Calculations with PBE in Quantum ESPRESSO were used to determine the biaxial strain in the (001) plane at which the density of HfTiPb2O6 (I4/m) reaches 9.416 g/cm³, within 0.010 g/cm³. No settings other than -2.25, -1.5, -0.75 and 0 % were considered in the calculations.

A first run is made at 0 %. It gives 9.174 g/cm³. The next run used -0.75 %, which gave 9.257 g/cm³. This setting was chosen on the side indicated by physics, since stretching a crystal usually lowers its density and the preceding value was too low. By a linear estimate from the last two runs, the target lies at about -2.19 %. The run is made at the nearest available setting, -2.25 %, and gives 9.418 g/cm³. The target 9.416 g/cm³ is thereby reached within the tolerance, and no further runs were made.